Using r2SCAN+D3(BJ) in VASP, we search for the pressure at which the lattice parameter a of CdCu2SnO4 (I4mm) equals 5.53 Å within 0.01 Å. The available runs cover 0, 5, 10 and 15 GPa, and no other settings.

The first run, at 10 GPa, gives 5.46 Å. At this point the result is too low, and pressure usually shortens the lattice parameters. The search therefore continues with 0 GPa, which yields 5.53 Å. This is within the tolerance, so the search ends here.